The minimum direct gap of Na2TeO3 (Pma2) should come to 3.616 eV, within 0.002 eV. The question is which thickness of a film with (100) faces achieves this, and r2SCAN calculations in VASP settle it. The calculations could be run only at 5.3, 10.6, 15.9 and 21.2 Å.

A first run at 5.3 Å returns 3.502 eV. The first run sat at one end of the range of settings, and its result came out too low. That leaves settings on one side only. The next run, at 15.9 Å, gives 3.611 eV.

That was the right direction, just too short a step. So we push on to 21.2 Å. The result is 3.616 eV. That counts as a match for 3.616 eV. The search stops after three runs.

Here are all the runs, in the order they were carried out.

```
thickness (Å)  minimum direct gap (eV)
5.3                              3.502
15.9                             3.611
21.2                             3.616
```